Goal: find the biaxial strain in the (110) plane at which the mean nearest-neighbour distance of BaCaNb2O6 (P4/mmm) reaches 2.1949 Å, within 0.0010 Å. We run PET-OMat-S calculations in UPET 0.3.1. The setup allows runs at -1.5, -0.75, 0, +0.75 and +1.5 % and at no other settings.

We start at 0 % and get 2.2035 Å. We know that stretching a crystal usually moves its atoms apart. With the value too high, the next setting is -0.75 %, and it returns 2.1943 Å. The result falls within the tolerance, and the search ends.